We look for the biaxial strain in the (001) plane that gives Ca2LaPC (P4mm) an in-plane stress of -1.0 GPa, within 0.1 GPa, using PET-OMAD-S calculations in UPET 0.3.1. You may choose from -1.5, -0.75, +0.75 and +1.5 %, and no other settings are possible.

The first run, at -0.75 %, gives -0.5 GPa. So far the result is too high, and it is known that more stretching needs more tensile stress. The search therefore continues with -1.5 % and obtains -1.0 GPa. This result lies within the tolerance, and the search ends here.